Calculations with PBE in CP2K are used to find the biaxial strain in the (001) plane at which Na2MgGeO4 (C2/m) has a band gap of 2.582 eV. A deviation of up to 0.020 eV is accepted. The structures were relaxed with a different method, PBEsol, before these calculations. The available settings are -3, -1.5, 0, +1.5 and +3 %, and no others can be run.

At 0 %, the first value is 2.823 eV. The value is too high. With only one run the direction is unknown, so the next run is at +1.5 %. It gives 2.709 eV. A straight line through the last two runs reaches the target at about +3.2 %. The nearest available setting is +3 %, which gives 2.596 eV. That lies within the tolerance around the target of 2.582 eV. The search stops here.

The table below lists every run described above, in the order in which it was made.

```
strain (%)  band gap (eV)
0                   2.823
1.5                 2.709
3                   2.596
```